Among 11 crystals that contain iodine, a crystal with a mean nearest-neighbour distance of 3.473 Å within 0.040 Å is sought. The mean nearest-neighbour distance is obtained for one candidate after another from PBEsol calculations in VASP 6.6.1.

The mean atomic mass of each candidate is already known and is listed below.

| candidate | structure | mean atomic mass (u) |
|---|---|---|
| CsSnI2Cl | Pmmm | 108.2 |
| Ca2MgZnI2N2 | Cmm2 | 56.5 |
| CsRbTeI6 | F-43m | 123.0 |
| CsBaI3 | Pnma | 130.2 |
| Rb2TeI3Cl3 | R3m | 87.3 |
| NiAgPI | R3m | 81.1 |
| Cs3LiIBrCl2 | P4/mmm | 85.4 |
| BaPbPI | Pmm2 | 125.6 |
| K3BaSe2I | P4/mmm | 77.1 |
| NaIO4 | I4_1/a | 35.6 |
| SbI | NiAs type | 124.3 |

Within crystals that contain iodine, earlier results show a larger mean nearest-neighbour distance for most of those with a higher mean atomic mass. This serves as a guide in choosing among the candidates. The first candidate is CsRbTeI6, whose mean nearest-neighbour distance comes out as 3.187 Å. The result lies below the target, so BaPbPI is taken next because of its higher mean atomic mass of 125.6 u. It gives 2.950 Å. The result for BaPbPI moved away from the target, contrary to the rule of thumb. This indicates that the mean atomic mass is not the sole factor. The search continues. With the result too low, a candidate with a higher mean atomic mass is selected, namely CsBaI3 at 130.2 u. It yields 3.494 Å. The target is met by CsBaI3, at 3.494 Å. In total, three runs were required.